We have 9 crystals that contain magnesium and want one whose formation energy is -2.160 eV/atom, give or take 0.060 eV/atom. The formation energy is calculated with VASP at the r2SCAN-L level, one crystal at a time.

From earlier calculations we already know the mean nearest-neighbour distance of each candidate:

| candidate | mean nearest-neighbour distance (Å) |
|---|---|
| MgGeAsP (I2_12_12_1) | 2.420 |
| MgHgS2 (I-42d) | 2.472 |
| MgZnO2 (P-4m2) | 1.968 |
| SrMg3 (Fm-3m) | 3.296 |
| MgGeP2 (I-42d) | 2.384 |
| MgCu3O4 (Pm-3m) | 2.104 |
| Y3Mg2Zn (P-3m1) | 3.174 |
| Ca2MgSe3 (Cc) | 2.654 |
| Mg2AlCuS4 (I-42m) | 2.310 |

Among crystals that contain magnesium, a larger mean nearest-neighbour distance has mostly gone with a higher formation energy in earlier results, and this helps us decide what to try next. First, Y3Mg2Zn: the calculation gives -0.185 eV/atom. Since the value is too high, we look for a smaller mean nearest-neighbour distance. MgCu3O4 has 2.104 Å, and its result is -1.188 eV/atom. That is too high, so we pick a crystal with a smaller mean nearest-neighbour distance: MgZnO2, whose mean nearest-neighbour distance is 1.968 Å. It gives -2.187 eV/atom. The result is near enough to -2.160 eV/atom, and this crystal is the one we wanted.